Searching crystals that contain selenium for a chosen maximum zone-centre phonon frequency without LO shift

The question here is which of 10 crystals that contain selenium has a maximum zone-centre phonon frequency without LO shift of 163.2 cm⁻¹, within 10.0 cm⁻¹. The maximum zone-centre phonon frequency without LO shift is calculated one candidate at a time with PET-OMat-S in UPET.

Before the search starts, the mean atomic mass of each candidate is known. The values are given below.

```
candidate          mean atomic mass (u)
Mg2CdSe3 (P-3m1)                   66.3
K2Hg3Ge2Se8 (C2)                   97.1
Cd5Te4Se (Imm2)                   115.1
Mg2Pb2SeS3 (P3m1)                  79.8
TlCuSe2 (I-42d)                   106.5
Pb4TeSeS2 (C2/m)                  137.4
NiPdTeSe (P3m1)                    92.9
Be4CdSe4S (Imm2)                   49.6
Be2CdHgSe4 (P3m1)                  80.9
Cd6Te3SeS2 (P31m)                 100.0
```

Among crystals that contain selenium, the maximum zone-centre phonon frequency without LO shift has mostly been found to decrease as the mean atomic mass becomes higher in earlier results, so this helped decide which candidate to try next.

The first calculation is for K2Hg3Ge2Se8 and gives 275.6 cm⁻¹. Since the result is above the target, a crystal with a higher mean atomic mass is chosen next. This is Cd5Te4Se, whose mean atomic mass is 115.1 u, and it gives 166.7 cm⁻¹. This is within the tolerance of the target, so this crystal is the one that was looked for.